Aim: find the pressure at which Ga2In2SbAs2P (C2) has a lattice parameter c of 5.889 Å, within 0.008 Å. Method: PBEsol, run in GPAW 26.7.0. Runs are possible only at 0, 2, 4 and 6 GPa.

The search begins at 6 GPa, which gives 5.797 Å. The value so far is too low. Since pressure usually shortens the lattice parameters, the next setting is 2 GPa, on the side this points to. It gives 5.893 Å. This lies close enough to the target of 5.889 Å, and the search stops after two runs. An interpolation between the runs gives about 2.17 GPa for exactly 5.889 Å.